This section determines the share of Zn replaced by Co at which the lattice parameter b of MgZn3Cd2O6 (Cm) reaches 3.406 Å, within 0.003 Å, using PET-OMat-S calculations in UPET 0.3.1. Runs can be carried out at 0, 33.3, 66.7 and 100 %, and at no other setting.

The opening run is made at 33.3 % and gives 3.397 Å. As the value falls short of the target and the direction of change is not yet known, a further run at 0 % is made. It yields 3.393 Å. The direction was wrong. A run on the other side, at 100 %, yields 3.414 Å. Following a straight line through the two latest results leads to about 62 %. The nearest setting, 66.7 %, produces 3.401 Å. No setting in the available range achieves the target of 3.406 Å within the tolerance. The results for 66.7 % and 100 %, which are neighbours, lie on either side of it. The nearer of the two is 66.7 %, at 3.401 Å, and a straight line through both results crosses the target at approximately 80 %.